# Biaxial strain in the (100) plane required for a given mean nearest-neighbour distance of BaSn2PbO6 (Pmm2)

Calculations with SevenNet-0 in SevenNet are used to find the biaxial strain in the (100) plane that brings the mean nearest-neighbour distance of BaSn2PbO6 (Pmm2) to 2.1991 Å within 0.0009 Å. Calculations are available only at the following settings: -1, 0, +1 and +2 %.

The starting point is 0 %. The result there is 2.2083 Å. At this stage the result is too high. It is known that stretching a crystal usually moves its atoms apart. The search therefore moves to -1 %, where the value is 2.1997 Å. The result is close enough to the target, and the search stops after two runs.